# Searching among crystals of space group P4/mmm that contain oxygen for a given maximum zone-centre phonon frequency without LO shift

The task is to find which of 16 crystals of space group P4/mmm that contain oxygen has a maximum zone-centre phonon frequency without LO shift of 816.7 cm⁻¹, within 7.0 cm⁻¹. The maximum zone-centre phonon frequency without LO shift is calculated with MACE-MPA-0+D3(BJ) in MACE 0.3.16, one candidate at a time.

The following table lists the known mean atomic mass of every candidate.

\begin{tabular}{lr}
\hline
candidate & mean atomic mass (u) \\
\hline
KLaHf2O6 & 63.10 \\
BaZrAl2O6 & 37.85 \\
Ba2TiSnO6 & 53.72 \\
Sr2HfPbO6 & 65.69 \\
CaHf2PbO6 & 70.03 \\
Sr2ZrPbO6 & 56.97 \\
CsZr2BiO6 & 62.03 \\
Ti2SnPb3O9 & 65.34 \\
Ca2ScNbO6 & 31.40 \\
Ba2YBiO6 & 66.85 \\
ZrHfPb2O6 & 78.01 \\
SrCaZr2O6 & 40.61 \\
Ba2ZrPbO6 & 66.91 \\
Ba2YTaO6 & 64.05 \\
Ca2ZrPbO6 & 47.46 \\
NaLaTi2O6 & 35.36 \\
\hline
\end{tabular}

Among crystals of space group P4/mmm that contain oxygen, a higher mean atomic mass has mostly gone together with a lower maximum zone-centre phonon frequency without LO shift in earlier results, and the search makes use of this.

1. For Sr2ZrPbO6, the first candidate, the calculation gives a maximum zone-centre phonon frequency without LO shift of 746.4 cm⁻¹.
2. Too low. Following the rule of thumb, we choose SrCaZr2O6, whose mean atomic mass of 40.61 u is lower, and find 819.4 cm⁻¹.

This crystal satisfies the search, which ends here after two runs.